Using ABINIT with G0W0@PBE, we search for the biaxial strain in the (0001) plane at which the band gap of MgS (wurtzite) equals 5.12 eV within 0.02 eV. Before these calculations, all structures were relaxed using PBEsol. The set of available settings is limited to -1.6, -0.8, 0, +0.8 and +1.6 %.

At -0.8 %, the first calculation gives 5.21 eV. The result is above the target. To find which way to go, we make a second run at 0 %, which gives 5.11 eV. The target of 5.12 eV is met within the tolerance, and the search ends here. For exactly 5.12 eV, interpolation between the runs gives about -0.080 %.